Among 13 crystals of four elements, we looked for one with a bulk modulus of 62.90 GPa, allowing 10.00 GPa, and evaluated the candidates one by one with r2SCAN in the unnamed plane-wave code.

From earlier calculations, the candidates have the following values of mean nearest-neighbour distance.

```json
[
  {"candidate": "BaLaTi2O6", "structure": "Fm-3m", "mean nearest-neighbour distance (Å)": 2.146},
  {"candidate": "SiGeN2O", "structure": "P2_1", "mean nearest-neighbour distance (Å)": 1.691},
  {"candidate": "ScZnAlO4", "structure": "Imma", "mean nearest-neighbour distance (Å)": 1.956},
  {"candidate": "InCuTeS", "structure": "P1", "mean nearest-neighbour distance (Å)": 2.428},
  {"candidate": "Ba3Na3BiP2", "structure": "P-6", "mean nearest-neighbour distance (Å)": 3.195},
  {"candidate": "Ti4Ni3PtGe4", "structure": "P-43m", "mean nearest-neighbour distance (Å)": 2.457},
  {"candidate": "Al6Sb3As2P", "structure": "P3m1", "mean nearest-neighbour distance (Å)": 2.512},
  {"candidate": "Sr2Ca2Bi2O", "structure": "Imm2", "mean nearest-neighbour distance (Å)": 2.801},
  {"candidate": "Zr2MoC2N", "structure": "P3m1", "mean nearest-neighbour distance (Å)": 2.247},
  {"candidate": "ZrTiGe2O8", "structure": "Immm", "mean nearest-neighbour distance (Å)": 1.924},
  {"candidate": "Ta3Mo3C4N2", "structure": "P2", "mean nearest-neighbour distance (Å)": 2.201},
  {"candidate": "TiNb2GeC4", "structure": "P3m1", "mean nearest-neighbour distance (Å)": 2.042},
  {"candidate": "ZrHf2TaN4", "structure": "I-4m2", "mean nearest-neighbour distance (Å)": 2.239}
]
```

Earlier results for crystals of four elements show that those with a larger mean nearest-neighbour distance mostly have a lower bulk modulus, which guides the choice among these candidates. We started with Ti4Ni3PtGe4, which gives 160.69 GPa. The result exceeds the target, so the next choice was Sr2Ca2Bi2O, with its larger mean nearest-neighbour distance of 2.801 Å. It gives 38.99 GPa. This is too low, so we turned to a crystal with a smaller mean nearest-neighbour distance: Al6Sb3As2P, whose mean nearest-neighbour distance is 2.512 Å, gives 65.26 GPa. That is close enough to the target, 62.90 GPa, and the search ends with this crystal after three runs.